## Pressure needed to reach a target volume per atom in Ta5W2C7 (R-3m)

Using PET-OMAD-S in UPET 0.3.1, we determine at which pressure the volume per atom of Ta5W2C7 (R-3m) comes to 10.43 Å³, within 0.02 Å³. Keep in mind that runs exist only for 0, 2.5, 5 and 10 GPa, so the answer must be one of these settings.

Run one is made at 0 GPa. It gives 10.75 Å³. Because pressure lowers the volume per atom, a result that is too high tells us which side to search on. The next run uses 2.5 GPa and gives 10.67 Å³. A straight line through the last two runs reaches the target at about 10.0 GPa. The nearest available setting is 10 GPa, which gives 10.44 Å³. This meets the target within the tolerance, and the search stops after three runs.